A volume per atom of 32.667 Å³, within 0.600 Å³, is sought among 13 crystals that contain barium. For this purpose, the candidates are calculated individually with Quantum ESPRESSO at the PBE level.

The following table gives the known mean atomic mass of each candidate.

| candidate | mean atomic mass (u) |
|---|---|
| BaCdSb2 (I4/mmm) | 123.31 |
| BaSrSO (P4/mmm) | 68.25 |
| Ba3GeO5 (I4/mcm) | 62.73 |
| Ba2ZrSnO6 (P4/mmm) | 58.06 |
| BaSrZn2N2F2 (P2_1/m) | 52.72 |
| BaSrTi2S6 (P-6m2) | 51.30 |
| Ba2ScTaO6 (Pmm2) | 59.66 |
| Ba3PbF8 (Pm-3m) | 64.26 |
| BaO (rock salt) | 76.66 |
| Ba3WO6 (Fm-3m) | 69.18 |
| BaSr2Hf3O9 (Cmmm) | 66.14 |
| Ba4Ti5PbO15 (P4/mmm) | 49.43 |
| Ba3Cd2As4 (C2/m) | 104.06 |

For crystals that contain barium, a higher mean atomic mass has been found in earlier results to go mostly with a larger volume per atom, and the selection was guided accordingly.

The calculation for Ba3PbF8, chosen as the first candidate, gives 19.872 Å³. This result is too low, so a crystal with a higher mean atomic mass is taken next: Ba3Cd2As4, with a mean atomic mass of 104.06 u. It gives 30.573 Å³. With the result below the target, BaCdSb2 is selected next for its higher mean atomic mass of 123.31 u. This yields 32.710 Å³. The search ends with BaCdSb2, for which 32.710 Å³ is obtained, meeting the target of 32.667 Å³.